Searching sulfur-doped crystals that contain nitrogen for a target maximum gap near the Fermi level

This section searches 14 sulfur-doped crystals that contain nitrogen for a maximum gap near the Fermi level of 2.07 eV, with a tolerance of 0.10 eV. Each candidate is calculated in turn with PBE using Quantum ESPRESSO.

The distance to the site's neighbours of the candidates, as obtained in earlier calculations, is summarised in the following table.

```
candidate   crystal structure                                                             defect  mean distance to neighbours (Å)
Ga5InN6                    R3                                          S-doped, cell of 24 atoms                            2.392
Sc3AlN4                 Pm-3m                                          S-doped, cell of 32 atoms                            2.378
SiGeN2O                    Cm                                          S-doped, cell of 30 atoms                            2.278
SrMg2N2                 P-3m1                                          S-doped, cell of 30 atoms                            2.510
YScAlN3                  P3m1                                          S-doped, cell of 24 atoms                            2.418
Sc3InN4                  Fmmm                                          S-doped, cell of 32 atoms                            2.472
NbN                    I4_1md                                          S-doped, cell of 36 atoms                            2.361
Si3N4                  P6_3/m                                          S-doped, cell of 42 atoms                            2.158
Si3Ge3N8                   Pm                                          S-doped, cell of 28 atoms                            2.187
AlGa2In3N6                 Cm                                          S-doped, cell of 36 atoms                            2.372
Ga3AlN4                  P3m1                                          S-doped, cell of 32 atoms                            2.287
Si2GeN4                   R3m                                          S-doped, cell of 28 atoms                            2.234
YScGaN3                  P3m1  S-doped, −3% biaxial strain in the (0001) plane, cell of 24 atoms                            2.444
BN                      I-4m2   S-doped, −2% biaxial strain in the (001) plane, cell of 32 atoms                            1.787
```

Among sulfur-doped crystals that contain nitrogen, a larger distance to the site's neighbours mostly goes with a smaller value of maximum gap near the Fermi level, according to earlier results. The search makes use of this. The calculation for S-doped Sc3AlN4, taken first, yields 0.42 eV. Because the result is too low, S-doped Si3Ge3N8 is calculated next. Its distance to the site's neighbours of 2.187 Å is smaller, and it yields 2.11 eV. The crystal therefore meets the requirement, and no further candidate is examined.